10 crystals of space group F-43m are candidates. Goal: mean nearest-neighbour distance 2.1330 Å within 0.0400 Å. The mean nearest-neighbour distance of each is computed in turn with PET-OMat-S in UPET 0.3.1.

For each candidate the mean atomic mass is known in advance:

\begin{tabular}{lr}
\hline
candidate & mean atomic mass (u) \\
\hline
MgTiTlAg & 96.11 \\
NaInPtPb & 135.02 \\
ZnNiCuAu & 96.15 \\
YMgInAu & 106.25 \\
VAl4HgSe8 & 70.80 \\
ZrSiO4 & 30.55 \\
V4GeS8 & 40.99 \\
MnInNiPd & 83.72 \\
ScAlCdAu & 95.33 \\
GdScIr4 & 161.85 \\
\hline
\end{tabular}

Earlier results for crystals of space group F-43m show that those with a higher mean atomic mass mostly have a larger mean nearest-neighbour distance. This guides the choice of candidates.

Candidate 1, NaInPtPb: mean nearest-neighbour distance 3.0288 Å. Above target. ZrSiO4, whose mean atomic mass is lower at 30.55 u, gives 1.6886 Å. Linear estimate: target at mean atomic mass ≈ 65.19 u. The closest remaining candidate, VAl4HgSe8 at 70.80 u, gives 2.5611 Å. The last two results, joined by a straight line, place the target near a mean atomic mass of 51.05 u. V4GeS8, with 40.99 u, is closest of those left. Result: 2.2870 Å. No remaining candidate has a mean atomic mass between 30.55 u and 40.99 u, the range implied by the results so far and by the search rule. The search therefore ends without a match. Closest value: 2.2870 Å, for V4GeS8.